## Which of the crystals of two elements has the wanted minimum direct gap?

Which of 13 crystals of two elements has a minimum direct gap of 5.84 eV, within 0.10 eV? We calculate the minimum direct gap with revPBE+D3(BJ) in Quantum ESPRESSO 7.5, one candidate at a time. The structures used here come from an earlier relaxation with PBE+D3(BJ), not with the method of the present calculations. The following table shows the known mean atomic mass of each candidate.

```
candidate         mean atomic mass (u)
CdCl2 (R-3m)                        61
Bi2Te3 (R-3m)                      160
Bi2O3 (Fdd2)                        93
Sb2O3 (Fdd2)                        58
GaS (R-3m)                          51
MgCl2 (R-3m)                        32
GaSe (R3m)                          74
MgI2 (CdI2 type)                    93
InTe (R3m)                         121
Sb2Se3 (Pnnm)                       96
InSe (R3m)                          97
P2Se3 (P2_1/c)                      60
TeO2 (Pbca)                         53
```

We can narrow the search with a trend seen in earlier results for crystals of two elements: those with a higher mean atomic mass mostly have a smaller minimum direct gap.

The first candidate is Sb2Se3, with a minimum direct gap of 0.32 eV. Since the result is below the target, we look for a lower mean atomic mass. MgCl2, at 32 u, gives 5.79 eV. The search ends here, as this crystal matches what we were looking for.